# Finding a target bulk modulus among crystals of four elements

The task is to find, among 12 crystals of four elements, a crystal with a bulk modulus of 42 GPa, within 6 GPa. We calculate the bulk modulus for one candidate after another, with MACE-MPA-0+D3(BJ) in MACE. The following table gives the formation energy for each candidate, as obtained in earlier calculations.

| candidate | formation energy (eV/atom) |
|---|---|
| MgZnCdTe3 (P3m1) | -0.4987 |
| Zn2Ga3InO8 (Cm) | -1.8708 |
| Y2ScInN4 (P2/m) | -1.4116 |
| Si4BiSb3O14 (R-3m) | -2.0853 |
| Mg2TiSiO6 (Cm) | -2.9531 |
| W2Mo2SeS7 (Cm) | -0.9282 |
| Au2HgSiTe4 (I-42m) | 0.0065 |
| TiSn2Se3S3 (P3m1) | -0.7124 |
| LaYNb2O8 (C2) | -3.3062 |
| Sr6GeSnO2 (Pmma) | -1.6108 |
| K2LaScTe4 (C2/m) | -1.3564 |
| ScHf2AlO7 (C2) | -3.5281 |

For crystals of four elements, earlier results suggest a simple trend: the formation energy and the bulk modulus tend to move in opposite directions, so a higher formation energy mostly means a lower bulk modulus. We let this trend guide the search.

The calculation for ScHf2AlO7 comes first and gives 149 GPa. This is too high, so we turn to a crystal with a higher formation energy: Zn2Ga3InO8, whose formation energy is -1.8708 eV/atom. It gives 163 GPa. The calculation for Zn2Ga3InO8 moved away from the target. This shows that the formation energy is not the only thing that counts, and we continue. Since the value is too high, the next candidate should have a higher formation energy. We take MgZnCdTe3, with -0.4987 eV/atom, which gives 44 GPa. With this, the target of 42 GPa is met, and the search among the crystals ends.